### Protocol: setting the strain normal to the plane of CdSiGeSnO7 (P1) through the biaxial strain in the (001) plane

At which biaxial strain in the (001) plane does the strain normal to the plane of CdSiGeSnO7 (P1) reach 1.29 %, within 0.20 %? This is answered by calculations with SevenNet-0+D3(BJ) in SevenNet. Calculations are available only at the following settings: -2, -1, +1 and +2 %.

At −2 %, the starting point, the calculation gives 2.41 %. The value so far is too high. Since a crystal that is stretched in a plane usually gets thinner across it, the next run moves to −1 %, which gives 1.20 %. With this the target of 1.29 % is met within the tolerance, and the search is complete. If the runs are interpolated, the setting for exactly 1.29 % comes out at roughly −1.07 %.